**InP (zinc blende): volume per atom as a function of pressure**

The question is at which pressure the volume per atom of InP (zinc blende) reaches 24.3 Å³, within 0.1 Å³. Calculations with PET-MAD-S 1.6+D3(BJ) in UPET answer it. Each run must use one of the settings 0, 1.5, 3 and 6 GPa.

The search starts at 0 GPa. The value there is 25.4 Å³. The result up to now is too high. The relevant fact is that pressure lowers the volume per atom. This points toward 1.5 GPa. At 1.5 GPa the value is 24.8 Å³. Drawing a straight line through the last two results gives about 2.8 GPa. The closest setting available is 3 GPa. It yields 24.3 Å³. This lies within the tolerance, and the search ends.